We search 8 crystals of space group Pmn2_1 that contain oxygen for a band gap of 1.21 eV, within 0.06 eV, with one rev-vdW-DF2 calculation in VASP 6.6.1 per candidate.

Earlier calculations give the following values of mean nearest-neighbour distance for the candidates.

```
candidate,mean nearest-neighbour distance (Å)
MoSeO6,1.7290
MoTeO6,1.8436
SnPbO2,2.1998
WMoO6,1.7875
MoSO6,1.6384
GeO,1.9422
PbO,2.2499
CrTeO6,1.7884
```

Earlier results for crystals of space group Pmn2_1 that contain oxygen show that those with a larger mean nearest-neighbour distance mostly have a larger band gap, which guides the choice. MoSO6 comes first and gives 0.00 eV. Being too low, the result calls for a larger mean nearest-neighbour distance. GeO, with 1.9422 Å, gives 1.22 eV. It is thus the crystal sought, identified after two runs.